**Which pressure gives Cd5TeSeS3 (Imm2) the wanted lattice parameter b**

This entry searches for the pressure at which Cd5TeSeS3 (Imm2) has a lattice parameter b of 4.185 Å, within 0.004 Å. All runs use PET-MAD-S 1.6 in UPET. Runs are available only at 0, 2, 4, 6 and 8 GPa.

First run: 0 GPa, giving 4.294 Å. So far the value is too high. The search moves to 2 GPa because pressure usually shortens the lattice parameters. Result: 4.249 Å. A linear estimate from the last two runs puts the target at about 4.8 GPa. The next run is at 4 GPa, the nearest setting. Result: 4.213 Å. By a straight line through the last two results, the target lies near 5.6 GPa. So the next run is at 6 GPa. It gives 4.186 Å. This meets the target of 4.185 Å. No further runs.